Finding the thickness of a film with (10-10) faces at which ZnSe (wurtzite) reaches a target electron affinity

The electron affinity of ZnSe (wurtzite) is to be brought to 3.539 eV, within 0.030 eV, by choosing the thickness of a film with (10-10) faces. The calculations use GPAW 26.7.0 with r2SCAN. Calculations can be done at 3.5, 7, 10.5 and 14 Å and at no other setting.

The first value, obtained at 3.5 Å, is 3.129 eV. A value that is too low at the outermost setting leaves a single direction open. The search therefore continues with 7 Å and obtains 3.541 eV. With this value the target of 3.539 eV is met, and no further run is needed.